Which of 8 silicon interstitials in crystals that contain germanium has a defect formation energy of 0.8 eV, within 0.1 eV? The defect formation energy is calculated for one candidate at a time with PET-MAD-S 1.6 in UPET.

Previous calculations have determined the maximum shift of a host atom of each candidate. These values are collected in the table below.

| candidate | crystal structure | defect | max. shift of a host atom (Å) |
|---|---|---|---|
| Sr2Cu2SiGe | Pmm2 | Si interstitial, cell of 25 atoms | 2.6 |
| Si3Ge5 | Pmm2 | Si interstitial, cell of 33 atoms | 0.1 |
| SiGe | Cm | Si interstitial, cell of 37 atoms | 0.2 |
| SiGe5 | Imm2 | Si interstitial, −0.75% biaxial strain in the (001) plane, cell of 55 atoms | 0.1 |
| Si3Ge | Imm2 | Si interstitial, cell of 33 atoms | 0.1 |
| Si4Ge | Cm | Si interstitial, cell of 31 atoms | 0.1 |
| Si4Ge5Sn | I-4m2 | Si interstitial, cell of 31 atoms | 0.1 |
| SiGeO4 | C222_1 | Si interstitial, cell of 25 atoms | 0.9 |

Previous results for silicon interstitials in crystals that contain germanium point to a common trend, in which candidates with a larger maximum shift of a host atom mostly have a lower defect formation energy. This trend is used to pick the next candidate. The first crystal to be calculated is the Si interstitial in Si4Ge, and the result is 4.0 eV. Since the value is too high, a candidate with a larger maximum shift of a host atom is chosen next. This is the Si interstitial in Sr2Cu2SiGe, whose maximum shift of a host atom is 2.6 Å, and its result is 0.7 eV. With this result inside the tolerance, the crystal is identified, and the workflow stops after two runs.